## Finding the pressure that gives ScAlMgO4 (R3m) a chosen volume per atom

For ScAlMgO4 (R3m), which pressure gives a volume per atom of 10.633 Å³? Within 0.020 Å³ is close enough. Calculations with PET-OMAD-S in UPET 0.3.1 will tell. Bear in mind that the runs are limited to 0, 2, 4 and 8 GPa.

The first run is at 0 GPa. It gives 10.764 Å³. So far the value is too high. Since pressure lowers the volume per atom, the search moves to 4 GPa. The result is 10.524 Å³. From the last two runs, a linear estimate gives roughly 2.2 GPa. The closest setting we can use is 2 GPa. There the value is 10.641 Å³. The target is met, so the search finishes.